### The volume per atom of CeO2 (fluorite) as a function of strain along [111] under uniaxial stress

The question is this. At which strain along [111] under uniaxial stress does the volume per atom of CeO2 (fluorite) reach 13.698 Å³, within 0.010 Å³? We answer it with calculations using PBE in GPAW 26.7.0. Runs can only be made at 0, +1.5, +3 and +4.5 %.

We start at +3 %. The result is 13.761 Å³.
Here the result is too high. Since stretching a crystal usually gives it more volume, we can tell where to look rather than guess. The next run uses 0 %, and it yields 13.640 Å³.
From the last two points, a straight line predicts the target at roughly +1.4 %. At +1.5 %, the nearest available setting, we get 13.697 Å³.
The result lies within the tolerance, so no further runs are needed.